Which of the crystals that contain oxygen has the wanted refractive index

The target was a refractive index of 1.581, within 0.030. The candidates were 12 crystals that contain oxygen. I calculated one at a time, with LDA in VASP 6.6.1. All crystal structures come from an earlier relaxation with r2SCAN. The table lists the band gap of every candidate. These values come from earlier calculations.

```
candidate  structure  band gap (eV)
CaGeO3           R-3          3.949
Ba2ZrTiO6      Fm-3m          2.272
CaSnO3           R-3          3.082
AlCuO2          R-3m          1.998
SrTi2PbO6       Pmm2          2.006
SrCaTi2O6         R3          3.531
Ba2TaAsO6      Fm-3m          2.277
HfZnO3           R-3          3.880
SiO2          P3_221          5.705
Ba2TaAlO6      Fm-3m          3.562
Hf3SiO8         Immm          2.551
SrO2            Cmcm          2.315
```

Earlier results for crystals that contain oxygen show that those with a larger band gap mostly have a lower refractive index. I used that to pick the next candidate.

First up was CaSnO3. The result was 1.948.

That is too high, so I picked a crystal with a larger band gap: CaGeO3, at 3.949 eV. It gave 1.946.

The value was too high, so the next candidate needed a larger band gap. SiO2 has 5.705 eV. Its result was 1.578.

That matches 1.581 within the tolerance. This is the one. It took three runs.